**Which pressure gives Ta (bcc) the wanted mean nearest-neighbour distance**

For Ta (bcc), the pressure is changed until the mean nearest-neighbour distance comes to 2.8334 Å, within 0.0020 Å. Method: r2SCAN. Program: GPAW. Runs are available only at 0, 2, 4, 6 and 8 GPa.

Run 1 at 6 GPa gives 2.8417 Å. The value is too high, and pressure usually brings the atoms closer together. So 8 GPa comes next. It gives 2.8333 Å. That is close enough to 2.8334 Å. Search done after two runs.